At which thickness of a film with (001) faces does the density of states near the Fermi level of TaSi2 (I4/mmm) reach 0.324 states/eV per atom, within 0.010 states/eV per atom? We answer this with PBE calculations in FLEUR MaX-R8.1. The relaxed structures come from PBEsol. The search is limited to 4.1, 8.2, 12.2 and 16.3 Å. Runs at other settings are not possible.

A first calculation at 16.3 Å returns 0.299 states/eV per atom.

After a first run at the end of the range that came out too low, only one direction is left. 12.2 Å gives 0.327 states/eV per atom. That matches 0.324 states/eV per atom within the tolerance, and the search is done.